The aim here is to find the share of Al replaced by In at which the formation energy of Al2O3 (R-3c) reaches -2.73 eV/atom, within 0.08 eV/atom. This is done with calculations using PBEsol in Quantum ESPRESSO. Only a fixed set of settings is available for the runs, namely 0, 25, 50, 75 and 100 %.

A first run is made at 75 %, and it gives -1.95 eV/atom. So far the value is too high, and one run cannot tell which way to go. The second run, at 50 %, gives -2.32 eV/atom. A straight line through the last two runs reaches the target at about 22 %. The nearest setting available is 25 %, which gives -2.69 eV/atom. This result is close enough to the target of -2.73 eV/atom, and the search stops after three runs.

The table below lists all the runs described above, in the order in which they were made.

| share replaced (%) | formation energy (eV/atom) |
|---|---|
| 75 | -1.95 |
| 50 | -2.32 |
| 25 | -2.69 |